At which biaxial strain in the (001) plane does InAlN2 (Pmc2_1) have a maximum zone-centre phonon frequency without LO shift of 692.63 cm⁻¹? A deviation of up to 1.00 cm⁻¹ is accepted. The search uses PET-OMat-S calculations run in UPET 0.3.1. No runs can be made at settings other than 0, +0.8, +1.6 and +2.4 %.

At +2.4 %, the first run gives 671.92 cm⁻¹. Step one took the extreme setting. The value came out too low. This leaves settings on a single side. +1.6 % is chosen next. The result is 678.55 cm⁻¹. By a straight line through the last two points, the target lies near -0.10 %. 0 % is the nearest setting available. It yields 693.09 cm⁻¹. This lies within the tolerance. The search ends after three runs.